# Tuning the volume per atom of EuPd2Ge2 (P4/nmm) by biaxial strain in the (110) plane

This search concerned the biaxial strain in the (110) plane needed for EuPd2Ge2 (P4/nmm) to reach a volume per atom of 19.427 Å³, within 0.020 Å³. The volume per atom was calculated with PBE, using VASP. Runs could be performed only at -1.5, -0.75, 0, +0.75 and +1.5 %.

A first run was made at 0 % and gave 19.582 Å³. Because stretching a crystal usually gives it more volume, and the value obtained so far was too high, the appropriate next setting was -0.75 %. It gave 19.493 Å³. A linear estimate from the last two runs put the target at about -1.31 %, so the next run was made at the nearest available setting, -1.5 %. It gave 19.427 Å³. That value was close enough to 19.427 Å³, and no further runs were made. In total the search took three runs.